To find the strain along [0001] under uniaxial stress at which ScIn3O6 (R3) has a density of 6.48 g/cm³ (within 0.01 g/cm³), I did a series of PBEsol runs with VASP 6.6.1. I should mention that I'm limited to -3, -2, -1 and 0 %, and runs at any other setting aren't possible.

At 0 %, the starting point, the result was 6.45 g/cm³. Because stretching a crystal usually lowers its density, a value that is too low tells you which side of the range to search. I therefore went to -1 % and got 6.48 g/cm³. That falls within the tolerance, so no further runs were needed.